This search determines the strain along [0001] under uniaxial stress that gives GeSnSe4 (P-3m1) a uniaxial stress of 0.549 GPa within 0.070 GPa. Each run is an r2SCAN+D3(BJ) calculation in GPAW. The available settings are limited to -2.4, -1.2, +1.2 and +2.4 %.

A first run at -1.2 % yields -0.345 GPa.

The last result is too low. Given that more stretching needs more tensile stress, the search moves to +2.4 %. This setting yields 0.581 GPa.

The value falls inside the tolerance, which ends the search.